The aim is to find, among 13 films with (001) faces, one with an ionisation energy of 6.1 eV within 0.1 eV. Candidates are calculated one by one using PBEsol in VASP. Earlier calculations give the following values of mean nearest-neighbour distance for the candidates.

| candidate | crystal structure | film | mean nearest-neighbour distance (Å) |
|---|---|---|---|
| Ba2PbO4(001) | I4/mmm | 13.3 Å | 2.309 |
| ZnP2(001) | P4_32_12 | 4.6 Å | 2.215 |
| CaTiO3(001) | Pnma | 10.7 Å | 1.950 |
| Mg6SiGe2(001) | Immm | 13.5 Å | 2.721 |
| KHgS(001) | C2/m | 7.1 Å | 2.813 |
| ScTaO4(001) | P2_1 | 10.3 Å | 1.988 |
| TaSeN(001) | P2_1/c | 5.6 Å | 2.110 |
| SrS(001) | – | 15 Å, Sr at the surface | 2.960 |
| AgO(001) | I4_1/a | 11.5 Å | 2.026 |
| KSbS2(001) | C2/c | 11.7 Å | 2.602 |
| TiMoN2O2(001) | C2/m | 12.6 Å | 1.840 |
| RbLiF2(001) | C2/c | 3.9 Å | 1.993 |
| Li9BiSb2(001) | Immm | 20.8 Å | 2.775 |

The choice of candidate is guided by earlier results for films with (001) faces: in these, the mean nearest-neighbour distance and ionisation energy mostly move in opposite directions, so a larger mean nearest-neighbour distance points to a lower ionisation energy.

The search starts with KSbS2(001). Its ionisation energy comes out at 4.7 eV. Since the value is too low, TaSeN(001) is tried next because of its smaller mean nearest-neighbour distance of 2.110 Å. Its result is 5.7 eV. Drawing a straight line through the two most recent results points to a mean nearest-neighbour distance near 1.913 Å. We therefore try CaTiO3(001) (1.950 Å) and obtain 6.2 eV. This crystal meets the target of 6.1 eV, which concludes the search after three runs.